This search looked among 11 crystals that contain tantalum for one with a density of 13.439 g/cm³, within 0.200 g/cm³. Candidates were calculated one after another using AM05 in SIESTA. The table below gives the known mean atomic mass of each candidate.

| candidate | structure | mean atomic mass (u) |
|---|---|---|
| Ta2NbWGe8 | Pmmm | 102 |
| Sr3LaTa3O12 | R3m | 60 |
| TaB | rock salt | 96 |
| TaAlNiRu | P4mm | 92 |
| TaNb3As2P2 | Pmm2 | 84 |
| SrLi2TaNbO7 | P4/mmm | 41 |
| HfTa3C4 | Pm-3m | 96 |
| Ta2NbCN2 | P-6m2 | 82 |
| LaTaO4 | P-4m2 | 64 |
| Ta3MoC4 | Pm-3m | 86 |
| Ta2V2Si7Ge | Imm2 | 61 |

Among crystals that contain tantalum, a higher mean atomic mass mostly went with a higher density in earlier results, and the search made use of this.

1. The first candidate was LaTaO4, with a density of 8.590 g/cm³.
2. The value fell short of the target, so the search moved to a higher mean atomic mass, taking TaB (96 u). It gave 13.479 g/cm³.

With this, the crystal matching 13.439 g/cm³ had been found, after two runs.